For ZnO (P4_2/mnm), the pressure giving a mean nearest-neighbour distance of 1.9640 Å (within 0.0020 Å) is determined by a series of SevenNet-l3i5 runs in SevenNet. Calculations are available for 0, 1.5, 3, 4.5 and 6 GPa only.

The search is started at 0 GPa, which gives 1.9721 Å.

So far the value is too high. 1.5 GPa is tried next, since pressure usually brings the atoms closer together. It gives 1.9638 Å.

This is within the tolerance, and the search is ended.